### Crystals that contain antimony: selection by density

The search covers 12 crystals that contain antimony and seeks a density of 7.8 g/cm³, within 0.1 g/cm³. Each step is one vdW-DF-cx calculation in SIESTA.

Already known for every candidate is its mean atomic mass:

```
candidate	structure	mean atomic mass (u)
SbI2	I4/mmm	125.2
In2BiSb	P4mm	140.1
Mg3Sb2As2P2	P-42m	58.7
Ge2BiSbTe5	R3m	123.8
Ga2In2SbP3	Amm2	73.0
In6Bi2Sb3P	Cm	125.3
GeSb4Te7	P-3m1	121.1
LiNbAlSbO6	Pm	34.5
AlGa2Sb3	Imm2	88.6
RuSbO3	R3c	54.2
GaInSbAs	R3m	95.3
TlNiSb2	P-4m2	126.6
```

In earlier results for crystals that contain antimony, mean atomic masses and densities mostly rise together. A higher mean atomic mass thus suggests a higher density. For GeSb4Te7, the first candidate, the density is 6.4 g/cm³. To raise the result, the next crystal has a higher mean atomic mass: In2BiSb, 140.1 u, giving 7.9 g/cm³. This matches the target of 7.8 g/cm³, so this crystal is the one sought. The search ends after two runs.